### Tuning TaP (I4_1md) to a target lattice parameter a by way of the share of P replaced by As

Goal: find the share of P replaced by As at which the lattice parameter a of TaP (I4_1md) reaches 4.68 Å, within 0.01 Å. Calculations with PET-OMAD-S in UPET answer this. Possible settings: 0, 25, 50, 75 and 100 % only.

First run at 50 % gives 4.77 Å. Too high. With one point the direction is unknown, so the next run is at 75 %, giving 4.81 Å. Wrong direction. Going to the other side, to 25 %, gives 4.73 Å. Moving further in the same direction, to 0 %, gives 4.68 Å. The search ends with this run, as the result lies within the tolerance.